**Searching crystals that contain antimony for a target formation energy**

The aim is to find, among 16 crystals that contain antimony, one with a formation energy of −2.4921 eV/atom to within 0.1000 eV/atom. I compute the formation energy for one candidate at a time using MACE-MPA-0+D3(BJ) in MACE. The following table lists the mean atomic mass of all candidates, which is known beforehand.

```
candidate	structure	mean atomic mass (u)
CaSb2O6	P-31m	42
Sb4Te3S3	C2/m	97
Cs2BiSbO4	C2	83
K3SbO4	P2/c	38
LiNbAlSbO6	Pm	34
Al3SbAs2	Imm2	59
SbAs3Te4Se2	Pm	101
Ga6Sb3As2P	Cm	80
Al2GaIn5Sb2P6	Pm	70
BiSbO4	Cmmm	66
Zr4BiSb3O14	R-3m	53
Sb2O3	Fd-3m	58
Ga6SbAs5	P3m1	76
AlGaInSb3	P3m1	96
AlIn3Sb4	P3m1	107
AlBiSb2	P-4m2	120
```

Among crystals that contain antimony, a higher mean atomic mass has mostly gone with a higher formation energy in earlier results, and I rely on this to choose among the candidates.

A first calculation for Al2GaIn5Sb2P6 yields −0.1773 eV/atom. The value lies above the target, so I select LiNbAlSbO6, with a lower mean atomic mass of 34 u. I find −2.4215 eV/atom. The calculation for LiNbAlSbO6 gives −2.4215 eV/atom and thus meets the target. In total, I needed two runs.